The aim is to find, among 9 crystals that contain aluminium, a crystal whose band gap is 4.45 eV to within 0.10 eV. Each candidate is calculated in turn with optB88-vdW using VASP 6.6.1. The crystal structures were relaxed beforehand with r2SCAN.

The mean atomic mass is already known for every candidate and is listed below.

```
candidate	structure	mean atomic mass (u)
AlN	wurtzite	20.5
Ba3Al3SiGe2	R32	74.0
ScAl2InO6	Cm	31.0
ScAl4GaIn2O12	P1	32.2
Hf3Al3C5	P6_3/mmc	61.5
Al2GaIn2Sb5	Cm	96.2
Al4Cu2AsPSe4	C222	54.7
Sc2AlGaSe6	Cm	66.0
V12AlSn3	Fm-3	62.2
```

The choice of candidates is guided by earlier results for crystals that contain aluminium, in which a higher mean atomic mass has mostly gone together with a smaller band gap.

For the first candidate, Sc2AlGaSe6, the calculated band gap is 0.34 eV. As the result lies below the target, the search continues with AlN, where the mean atomic mass is lower at 20.5 u, and obtains 4.40 eV. This is the crystal we were looking for, so the search stops here.